Problem: which of 16 crystals of space group P3m1 that contain carbon has a formation energy of 0.49 eV/atom, to within 0.04 eV/atom? We calculate the formation energy with PBEsol in VASP, one candidate at a time.

Earlier calculations give the volume per atom of each candidate, as listed in the table below.

| candidate | volume per atom (Å³) |
|---|---|
| Ta2NbCN2 | 10.85 |
| Ta2VMoC2 | 12.57 |
| NbSi2SnC2 | 14.64 |
| Hf3V3C4 | 12.51 |
| Hf3Ta3C4 | 13.91 |
| Si11C | 18.38 |
| TaV2SiC2 | 11.15 |
| VMoC | 11.44 |
| NbW3CN3 | 10.32 |
| TaSi3Ge3C | 18.46 |
| Si3C | 14.43 |
| Zn3CS | 13.79 |
| Mo2Si3C5 | 11.26 |
| Si5Sn3C4 | 16.00 |
| Ge5C3 | 14.72 |
| Ti4Ge2SnC3 | 16.27 |

In earlier work on crystals of space group P3m1 that contain carbon, crystals with a larger volume per atom mostly had a higher formation energy. We rely on this trend, within crystals of space group P3m1 that contain carbon, to pick the next candidate. The first calculation, for NbSi2SnC2, gives 0.41 eV/atom. As the value falls short of the target, the next candidate is chosen with a larger volume per atom. This is Ge5C3 (14.72 Å³), which yields 0.48 eV/atom. So this is the crystal we were looking for.